# Search for the strain along [111] under uniaxial stress that gives MgO (rock salt) the wanted minimum direct gap

Using SIESTA 5.4.2 with PBEsol, a series of runs for MgO (rock salt) was made to locate the strain along [111] under uniaxial stress that gives a minimum direct gap of 4.17 eV to within 0.01 eV. Runs are restricted to 0, +0.75, +1.5 and +2.25 %.

Starting at 0 %, the calculation yields 4.41 eV. The first run was made at one end of the available range, and its result was too high. Only settings on one side of it therefore remain, and the next run uses +0.75 %, which gives 4.34 eV. A straight line through the last two runs reaches the target at about +2.57 %. The nearest available setting is +2.25 %, which gives 4.18 eV. That is close enough to 4.17 eV, and the search concludes after three runs.

The table below collects every run from the preceding text, in the order of execution.

| strain (%) | minimum direct gap (eV) |
|---|---|
| 0 | 4.41 |
| 0.75 | 4.34 |
| 2.25 | 4.18 |